Which thickness of a film with (10-10) faces gives MoN (P6_3/mmc) a mean nearest-neighbour distance of 2.1086 Å, within 0.0020 Å? Runs with PBEsol in the unnamed code settle it. Only 4.9, 7.4, 9.8 and 12.3 Å are available as settings for the runs.

The run at 4.9 Å comes first and returns 2.0695 Å.

Since the first run, at an extreme setting, came out too low, the search can only move in one direction. 7.4 Å is next and yields 2.1023 Å.

Right direction, too small a step. The next run is further on, at 9.8 Å, and gives 2.1097 Å.

That meets the target 2.1086 Å within the tolerance. Search complete after three runs.